Finding a crystal with a chosen minimum direct gap among crystals that contain nitrogen

Which of 10 crystals that contain nitrogen had a minimum direct gap of 3.68 eV, within 0.10 eV? To find out, we calculated the minimum direct gap of one candidate at a time, using optB88-vdW in CP2K. The structures used here came from an earlier relaxation with PBE.

The table below lists the mean atomic mass of each candidate, which was already known before the search.

| candidate | mean atomic mass (u) |
|---|---|
| ZnGeN2 (Pna2_1) | 41.51 |
| Al3Ga3As5N (Pmm2) | 56.56 |
| Al2GaBN4 (Pm) | 23.82 |
| Zr3Hf3N8 (Imm2) | 65.80 |
| YSc2Ga2N5 (R-3m) | 38.83 |
| Si3Ge3N8 (R3) | 29.59 |
| Zr3Sn3N8 (Imm2) | 52.99 |
| SiGe5N8 (I-4) | 35.95 |
| AlGaB2N4 (P3m1) | 21.79 |
| ScAl4BN6 (P3m1) | 20.64 |

We used a trend seen in earlier results for crystals that contain nitrogen: those with a higher mean atomic mass mostly had a smaller minimum direct gap. This guided which candidate we picked.

We began with Si3Ge3N8 and obtained a minimum direct gap of 2.96 eV. Too low. We moved to a crystal with a lower mean atomic mass and chose AlGaB2N4, at 21.79 u. Its result was 3.71 eV. With 3.71 eV, AlGaB2N4 reached the target, so we stopped after two runs.